We look for a crystal among 9 crystals that contain indium with a minimum optical phonon frequency of 69.14 cm⁻¹, to within 2.00 cm⁻¹. Each run covers one candidate, with MACE-MPA-0 in MACE.

For each candidate, the bulk modulus from earlier calculations is listed below.

```
candidate          bulk modulus (GPa)
AlGaIn4As6 (Cm)                 56.16
AlGaInP3 (Imm2)                 82.80
YScIn2N4 (R3m)                 160.98
GaIn3Sb4 (Pmm2)                 42.88
GaInP2 (R3m)                    70.28
Ga2InSb3 (R3)                   45.90
In3Ag3Sb2 (Pmm2)                39.40
ScInPdPt (F-43m)               119.67
AlGaIn2O6 (P-6m2)              167.69
```

The choice is guided by earlier results for crystals that contain indium: there, a higher bulk modulus mostly means a higher minimum optical phonon frequency. Run 1, Ga2InSb3: 44.14 cm⁻¹. The result is below the target, so the next candidate has a higher bulk modulus. AlGaInP3, at 82.80 GPa, gives 76.80 cm⁻¹. The last two results, joined by a straight line, point to a bulk modulus near 74.15 GPa. Among those left, GaInP2 at 70.28 GPa is closest, and it gives 67.78 cm⁻¹. The target of 69.14 cm⁻¹ is met, and the search ends with this crystal.